I sought the biaxial strain in the (001) plane at which the volume per atom of ReWO6 (P4/mmm) reaches 13.724 Å³ within 0.030 Å³, using PBE calculations in GPAW. Calculations can be carried out only at the following settings: -0.75, 0, +0.75 and +1.5 %.

I started the search at +1.5 %, which gave 14.095 Å³.

It is known that stretching a crystal usually gives it more volume. As my value so far was too high, I moved to +0.75 %, where the calculation gave 13.902 Å³.

The last two runs, joined by a straight line, point to about +0.06 %. At 0 %, the closest available setting, I obtained 13.710 Å³.

This lies within the tolerance around the target of 13.724 Å³, so I ended the search after three runs.

The table below lists all the runs described above in the order in which I carried them out.

\begin{tabular}{lr}
\hline
strain (\%) & volume per atom (Å³) \\
\hline
1.5 & 14.095 \\
0.75 & 13.902 \\
0 & 13.710 \\
\hline
\end{tabular}